The question addressed was at what share of Br replaced by I the electronic permittivity of CsBr (CsCl type) would be 3.14, with a tolerance of 0.01. It was answered by a series of PBE calculations in VASP. Runs were possible only at the following settings: 0, 25, 50, 75 and 100 %.

A first calculation was carried out at 25 % and gave 2.99. Being too low, the result called for a second run, since one run alone did not indicate the direction. At 50 %, the value was 3.05. The change was in the right direction but insufficient, so the setting was moved on to 100 %, which gave 3.19. The last two results, joined by a straight line, pointed to roughly 82 %. Since 75 % was the nearest available setting, the run was made there, giving 3.12. The target of 3.14 lay between the results for the neighbouring settings 75 % and 100 %, but neither came within the tolerance. The closer of the two was 75 %, with 3.12. A straight-line interpolation between the two results placed the target at about 82 %.

All runs from the preceding account are collected in the table below, in chronological order.

| share replaced (%) | electronic relative permittivity |
|---|---|
| 25 | 2.99 |
| 50 | 3.05 |
| 100 | 3.19 |
| 75 | 3.12 |